Which of 12 antimony-doped crystals has a change in volume per atom of 2.113 %, within 0.090 %? This was determined by calculating the change in volume per atom of one candidate at a time in CP2K with PBEsol. Earlier calculations provide distance to the site's neighbours for all candidates, as summarised below.

```
candidate  crystal structure                                                                defect  mean distance to neighbours (Å)
Si2Ge3Sn                P3m1                                            Sb-doped, cell of 24 atoms                            2.657
Ge3Sn                    R3m  Sb-doped, +0.5% biaxial strain in the (0001) plane, cell of 28 atoms                            2.720
SiGe2Sn                 P3m1                                            Sb-doped, cell of 36 atoms                            2.774
Cd2SnSe3               P-3m1                                            Sb-doped, cell of 24 atoms                            2.933
LaSn3             Cu3Au type                                            Sb-doped, cell of 32 atoms                            3.415
AgSnSe2                 R-3m                                            Sb-doped, cell of 28 atoms                            2.896
Al2GaAs3                P3m1                                            Sb-doped, cell of 24 atoms                            2.609
Ge                  P6_3/mmc                                            Sb-doped, cell of 32 atoms                            2.674
Pt3SiGe                 Cmcm                                            Sb-doped, cell of 30 atoms                            2.691
Ge2TeS                    Pm     Sb-doped, −1% biaxial strain in the (001) plane, cell of 32 atoms                            2.861
Ge11Pb                  P3m1                                            Sb-doped, cell of 48 atoms                            2.684
Ba4Bi3                 I-43d                                            Sb-doped, cell of 28 atoms                            3.655
```

The choice was guided by a trend seen in earlier results for antimony-doped crystals: a larger distance to the site's neighbours mostly comes with a smaller change in volume per atom. The search begins with Sb-doped Pt3SiGe. Its change in volume per atom comes out as 1.670 %. This is too low, so a crystal with a smaller distance to the site's neighbours is taken next: Sb-doped Al2GaAs3, with a distance to the site's neighbours of 2.609 Å. It gives 2.119 %. The search therefore stops here, since this is the crystal that was sought.